Biaxial strain in the (0001) plane and the strain normal to the plane of H4NF (P6_3mc): locating a target value

We want the strain normal to the plane of H4NF (P6_3mc) to be 1.3 %, within 0.1 %. The question is which biaxial strain in the (0001) plane gives this. Calculations with LDA in the unnamed code answer it. The runs can be done at -1, -0.5, +0.5 and +1 %. No other settings are possible.

At +0.5 %, the first calculation gives -0.7 %. We have a value that is too low. It is known that a crystal that is stretched in a plane usually gets thinner across it. This points to -0.5 % as the next setting. That run gives 0.7 %. Draw a straight line through the last two results. It meets the target near -0.93 %. We run at -1 %, the closest setting. The result is 1.3 %. The result lies within the tolerance. We are done after three runs.

We now collect the runs in one table. They appear in the order in which they were made.

| strain (%) | normal strain (%) |
|---|---|
| 0.5 | -0.7 |
| -0.5 | 0.7 |
| -1 | 1.3 |